This entry looks for a maximum gap near the Fermi level of 1.496 eV, to within 0.070 eV, among 8 point defects in crystals that contain sulfur, calculating one candidate at a time with rSCAN in GPAW.

Known changes in volume per atom of the candidates, taken from earlier calculations:

| candidate | crystal structure | defect | change in volume (%) |
|---|---|---|---|
| Mg2Zn3CdS6 | P3m1 | 16.7% P | 0.29 |
| Zn2SeS | R3m | 25% Bi | 4.32 |
| LiGaS2 | R3m | 12.5% Br | 7.43 |
| TiSn3S8 | R-3m | 12.5% I | 7.64 |
| Li3NbS4 | P-43m | 16.7% Ga | 5.98 |
| CdS | rock salt | 12.5% Lu | 1.62 |
| ZnS | zinc blende | 25% N | -12.22 |
| TaCu3S4 | P-43m | 25% Cl | 3.51 |

Earlier results for point defects in crystals that contain sulfur show that those with a larger change in volume per atom mostly have a smaller maximum gap near the Fermi level. This guides the choice among the candidates. The search starts with CdS with 12.5% Lu, whose maximum gap near the Fermi level comes out at 0.831 eV. Too low. Next is Mg2Zn3CdS6 with 16.7% P, which has a smaller change in volume per atom (0.29 %), giving 1.494 eV. Close enough to 1.496 eV. This crystal is the one, found after two runs.